At what thickness of a film with (010) faces does the density of states near the Fermi level of ZrTiSi4 (Amm2) come to 0.797 states/eV per atom, within a tolerance of 0.020 states/eV per atom? This is settled by calculations at the PBEsol level in VASP 6.6.1. Calculations are, however, available only at 3.6, 5.4, 7.2 and 9 Å, so the answer must be drawn from these settings alone.

Starting at 9 Å, one obtains 0.498 states/eV per atom.

7.2 Å is taken next, because the first run, made at the outermost setting, returned a value that was too low and so left only one direction open. The value at 7.2 Å is 0.641 states/eV per atom.

The change was in the right sense but too small, and 5.4 Å, beyond the last setting, is tried next. This yields 0.810 states/eV per atom.

As this is within the tolerance of the target, the search is complete, having required three runs in all.